At which share of Ga replaced by Hg does the maximum gap near the Fermi level of Ga3AsP2 (Cm) reach 0.758 eV, within 0.030 eV? Calculations with PBEsol in VASP 6.6.1 are used to find out. For the record, PBE was used to relax the crystal structures before these values were calculated. The available settings are limited to 0, 5.56, 8.33 and 16.67 %.

We start at 16.67 %, which gives 0.305 eV. Run one used an extreme setting, and its value was too low. That leaves settings on one side only, and 8.33 % comes next, giving 0.644 eV.

By a linear estimate from the last two points, the target sits at about 5.5 %. The run at 5.56 %, the closest available, gives 0.770 eV. That is within tolerance of the target, so the search stops here after three runs.

Here are all the runs from above, in the order they were carried out.

```
share replaced (%)	max. gap near the Fermi level (eV)
16.67	0.305
8.33	0.644
5.56	0.770
```